### The biaxial strain in the (0001) plane that gives NbMo3N4 (P-6m2) a chosen volume per atom

The target is a volume per atom of 10.20 Å³ for NbMo3N4 (P-6m2), within 0.01 Å³. The setting to vary is biaxial strain in the (0001) plane. Each run uses PBE in VASP. The settings at which a calculation may be performed are restricted to -0.5, 0, +0.5 and +1 %.

The first result is 10.28 Å³. It comes from the run at 0 %.

So far the result was too high. It is known that stretching a crystal usually gives it more volume. That pointed to -0.5 % as the next setting. The run gave 10.20 Å³.

The target is 10.20 Å³, and this is within the tolerance. We stop here.